# Strain along [010] under uniaxial stress and the volume per atom of ScTaO4 (Cmc2_1)

We seek the strain along [010] under uniaxial stress at which ScTaO4 (Cmc2_1) has a volume per atom of 12.95 Å³, within 0.01 Å³. The answer comes from SevenNet-0 calculations in SevenNet 0.13.0. Only the settings -1.5, 0, +1.5 and +3 % are available for runs.

The first run, at +1.5 %, gives 13.15 Å³.

The value so far is too high. It is known that stretching a crystal usually gives it more volume. The next run therefore used 0 % and gave 13.05 Å³.

A straight line through the last two runs reaches the target at about -1.5 %. The nearest available setting is -1.5 %. It gives 12.95 Å³.

With 12.95 Å³ at -1.5 %, the target is met. This took three runs.